The question is which of 11 crystals of space group Cm has an effective electron mass of 0.052 mₑ, within 0.010 mₑ. The effective electron mass is calculated with LDA in CP2K 2026.2, one candidate at a time.

Here are the band gaps of the candidates, taken from calculations done before:

<table>
<tr><th>candidate</th><th>band gap (eV)</th></tr>
<tr><td>ScGaIn2N4</td><td>1.07</td></tr>
<tr><td>Cd5HgTe6</td><td>0.42</td></tr>
<tr><td>B3AsP2</td><td>0.95</td></tr>
<tr><td>AlGa2InSe6</td><td>0.71</td></tr>
<tr><td>AlGa2In3Se3S3</td><td>0.63</td></tr>
<tr><td>Ga2InP3</td><td>1.01</td></tr>
<tr><td>Zn4TeSeS2</td><td>0.85</td></tr>
<tr><td>Al5Sb2As2P</td><td>0.86</td></tr>
<tr><td>Zn5Se2S3</td><td>1.46</td></tr>
<tr><td>Mg2SeS</td><td>2.57</td></tr>
<tr><td>ScAl4GaN6</td><td>3.66</td></tr>
</table>

What helps in picking candidates is that, for crystals of space group Cm, earlier results mostly pair a larger band gap with a larger effective electron mass.

For Mg2SeS, the first one tried, the effective electron mass is 0.206 mₑ.

The result is above the target, so I moved to a crystal with a smaller band gap, namely ScGaIn2N4 (1.07 eV). That gives 0.153 mₑ.

To bring the value down, the next candidate needs a smaller band gap. That is AlGa2In3Se3S3, with 0.63 eV, which gives 0.128 mₑ.

Too high. A smaller band gap should help, so Cd5HgTe6 is next, with a band gap of 0.42 eV, and it gives 0.035 mₑ.

Here is where things stand after four runs: no match. The rule we searched by, together with what the runs gave, puts the band gap of the wanted crystal somewhere from 0.42 eV to 0.63 eV. None of the remaining untried candidates sits in that range. Of everything computed, Cd5HgTe6 came nearest, with 0.035 mₑ.